Problem: find the biaxial strain in the (110) plane at which the volume per atom of NiSi2 (fluorite) reaches 13.27 Å³ within 0.02 Å³. The volume per atom is calculated with TPSS in VASP. Runs can be performed at 0, +0.75, +1.5 and +2.25 %, and at no other setting.

At +2.25 % the calculation yields 13.38 Å³. The current result is too high, and stretching a crystal usually gives it more volume. The search therefore moves to +0.75 %. Result: 13.17 Å³. Assuming a straight line through the last two results, the target lies near +1.46 %. The run is made at the closest available setting, +1.5 %, and gives 13.27 Å³. The result lies within the tolerance, so the search ends here.